So, for Al4GaAs4P (R3m): which biaxial strain in the (0001) plane brings its volume per atom to 21.79 Å³, to within 0.07 Å³? We'll work it out with PET-OMat-S+D3(BJ), using UPET. Keep in mind that the choices are -2, -1, 0, +1 and +2 %. We can't do a run at any other setting.

Starting at 0 %, we get 22.26 Å³. The value so far is too high, and we know that stretching a crystal usually gives it more volume. That points us to -1 %, which gives 21.94 Å³. The last step went the right way but not far enough, so we go further, to -2 %. That gives 21.61 Å³. We end up between -2 % and -1 %, two adjacent settings whose results straddle 21.79 Å³. Neither is close enough. If we pick the nearer, that's -1 % at 21.94 Å³, and a straight line between the two results crosses the target at around -1.5 %.